**HfVSi4 (Amm2): determination of the pressure that yields a specified volume per atom**

For HfVSi4 (Amm2), the pressure was sought at which the volume per atom equals 13.1 Å³ to within 0.1 Å³, using the unnamed plane-wave code with PBE. Calculations are available only at 0, 5, 10 and 20 GPa.

Starting at 5 GPa gave 14.3 Å³.

Because pressure lowers the volume per atom, a result that is too high indicates on which side the next setting lies. 10 GPa was therefore run, giving 13.8 Å³.

A linear estimate from the last two results places the target near 17.0 GPa. The closest available setting is 20 GPa, which gave 13.1 Å³.

With this result inside the tolerance, the search was concluded after three runs.